Goal: find which of 8 films with (10-10) faces that contain arsenic has an ionisation energy of 5.07 eV, within 0.02 eV. The ionisation energy is calculated for one candidate at a time with PBEsol in GPAW. Earlier calculations give the band gap of every candidate:

```
candidate             crystal structure                    film  band gap (eV)
Zn6As3BrCl2(10-10)                 P31m                  12.3 Å          0.620
GaAs(10-10)                    wurtzite                   6.9 Å          1.069
InAs(10-10)                    wurtzite                   3.7 Å          1.376
Al3In3SbAs3P2(10-10)               P31m                   6.2 Å          0.832
AlGa3In2As6(10-10)                 P31m                   6.1 Å          0.771
Ga6SbAs5(10-10)                    P31m                  18.2 Å          0.702
Al6SbAs5(10-10)                    P31m                   6.1 Å          0.736
K2Sn2SbAs(10-10)                      –  7 Å, Sb at the surface          0.324
```

Earlier results for films with (10-10) faces that contain arsenic show that those with a larger band gap mostly have a higher ionisation energy. This guides the choice.

Starting with K2Sn2SbAs(10-10): 3.36 eV. To raise the result, the next crystal has a larger band gap: GaAs(10-10), at 1.069 eV. Its calculation gives 5.01 eV. That is below the target, so the next candidate should have a larger band gap: InAs(10-10), whose band gap is 1.376 eV. It gives 5.07 eV. Found after three runs: this crystal is within the tolerance of the target value.